The question is which of 12 crystals that contain oxygen has an effective electron mass of 0.437 mₑ, to within 0.030 mₑ. The effective electron mass is calculated for one candidate at a time with SIESTA at the RPBE level. All structures had been relaxed beforehand at the r2SCAN level. For each candidate the minimum direct gap has been computed before, and the results are set out here.

<table>
<tr><th>candidate</th><th>minimum direct gap (eV)</th></tr>
<tr><td>MgZn4CdO6 (Cm)</td><td>0.97</td></tr>
<tr><td>LaZrNO2 (Pmma)</td><td>1.45</td></tr>
<tr><td>NaCuO (I4/mmm)</td><td>1.51</td></tr>
<tr><td>HfAl2SnO6 (P4/mmm)</td><td>2.27</td></tr>
<tr><td>LaYSc2O6 (P-3m1)</td><td>3.32</td></tr>
<tr><td>In2O3 (P3_121)</td><td>0.55</td></tr>
<tr><td>ZnPtO3 (Cmcm)</td><td>1.53</td></tr>
<tr><td>BaSrHf2O6 (P4/mmm)</td><td>4.00</td></tr>
<tr><td>TaNbO5 (Pmc2_1)</td><td>2.69</td></tr>
<tr><td>RbCuO (I4/mmm)</td><td>1.25</td></tr>
<tr><td>CsCuO (I4/mmm)</td><td>1.24</td></tr>
<tr><td>KCuO (I4/mmm)</td><td>1.44</td></tr>
</table>

The choice is guided by earlier results for crystals that contain oxygen, in which the effective electron mass is mostly larger where the minimum direct gap is larger.

1. The first candidate is MgZn4CdO6, whose effective electron mass comes out at 0.185 mₑ.
2. The next candidate, HfAl2SnO6, has a larger minimum direct gap, namely 2.27 eV, since the last result was too low. Its value is 0.504 mₑ.
3. To lower the result, a candidate with a smaller minimum direct gap is needed, and ZnPtO3 (1.53 eV) is calculated next, giving 1.019 mₑ.
4. Against expectation, ZnPtO3 lies further from the target than before, which shows that the minimum direct gap alone does not decide the outcome. We proceed with the search. As the result exceeds the target, the next candidate should have a smaller minimum direct gap. CsCuO, with 1.24 eV, yields 0.453 mₑ.

This is the crystal that was sought, and the search ends after four runs.